# Selection from crystals that contain indium by band gap

Calculations with revPBE+D3(BJ) (CP2K 2026.2) were run on one candidate after the other to find which of 13 crystals that contain indium has a band gap of 1.405 eV, with a tolerance of 0.070 eV. The mean atomic mass is already known for every candidate and is listed below.

| candidate | mean atomic mass (u) |
|---|---|
| In2PBr (Pmn2_1) | 85.1 |
| Rb2InAgBr3Cl3 (Fmm2) | 74.0 |
| InSb (Pmmn) | 118.3 |
| Rb2InAgBr5Cl (I4mm) | 82.9 |
| Li3InO2 (Cmme) | 27.9 |
| GaIn6Sb2As5 (R3m) | 98.3 |
| In2Ge2O7 (C2/m) | 44.3 |
| AlGaIn2O6 (P-6m2) | 42.2 |
| In6TeC3S2 (Cm) | 76.4 |
| Al3In2As3P2 (Imm2) | 59.7 |
| AlInPBr (Pm) | 63.2 |
| In2Se3 (R-3m) | 93.3 |
| Ga2In2SbAs2P (Pmm2) | 84.0 |

In earlier results for crystals that contain indium, a higher mean atomic mass usually came with a smaller band gap. Candidates were selected with this in mind. The search opens with Rb2InAgBr5Cl, whose band gap comes out at 0.262 eV. Below target. Next is AlGaIn2O6, chosen for its lower mean atomic mass (42.2 u), with the result 1.704 eV. From a straight line through the two most recent results, the target corresponds to a mean atomic mass of roughly 50.6 u. The nearest remaining candidate, In2Ge2O7 (44.3 u), gives 1.833 eV. Contrary to the rule of thumb, the value for In2Ge2O7 lies further from the target, which indicates that the mean atomic mass alone does not decide the outcome. As the value is above the target, Al3In2As3P2 is chosen next for its higher mean atomic mass of 59.7 u, and it gives 1.426 eV. Hence this crystal is the one being looked for, and no further candidates need to be examined.